## Finding the strain along [010] under uniaxial stress that gives HfO2 (Pca2_1) a target transverse strain

This search looks for the strain along [010] under uniaxial stress that brings the transverse strain of HfO2 (Pca2_1) to -0.413 %, to within 0.040 %, using rev-vdW-DF2 calculations in CP2K. Only the settings -1.6, -0.8, +0.8 and +1.6 % are supported for runs.

A first calculation at -0.8 % gives 0.203 %.

+0.8 % is chosen next because the value is too high and a crystal that is stretched in one direction usually shrinks across it. The calculation returns -0.214 %.

From the last two runs, a linear estimate places the target at about +1.56 %. At +1.6 %, the nearest setting available, the result is -0.411 %.

The result matches the target -0.413 % within the tolerance, so no further runs are needed.

Each run mentioned so far is listed below, ordered by the time it was made.

```
strain (%),transverse strain (%)
-0.8,0.203
0.8,-0.214
1.6,-0.411
```